Screening crystals of space group C2/m for a target density

Out of 14 crystals of space group C2/m, I wanted one whose density came to 1.99 g/cm³ within 0.10 g/cm³. I ran rev-vdW-DF2 calculations in VASP, one candidate after another. Here is the mean atomic mass for each candidate, which was known beforehand.

| candidate | mean atomic mass (u) |
|---|---|
| Hf2PtS6 | 82.7 |
| InCuI4 | 114.3 |
| Zn2Si2Te3S3 | 66.6 |
| Sb2Te3 | 125.3 |
| HfSn2S6 | 67.6 |
| Bi2Te2O | 137.8 |
| Mn2As2CO2 | 43.4 |
| CdSnCl4 | 62.2 |
| FeNiBr4 | 72.4 |
| CdSnI4 | 123.1 |
| SiCl3 | 33.6 |
| BiSbTe2Se | 133.0 |
| NiSbS3 | 55.3 |
| CdSnBr4 | 91.8 |

In earlier results for crystals of space group C2/m, the density was mostly higher when the mean atomic mass was higher, which I used to pick the next candidate.

The search began with CdSnI4, for which I got 5.32 g/cm³.

The result was above the target, so the next candidate needed a lower mean atomic mass. I chose NiSbS3 (55.3 u), which gave 4.77 g/cm³.

That was too high, so I took a crystal with a lower mean atomic mass next: SiCl3, with a mean atomic mass of 33.6 u. It gave 1.97 g/cm³.

The result was within the tolerance, so the search among the crystals ended here after three runs.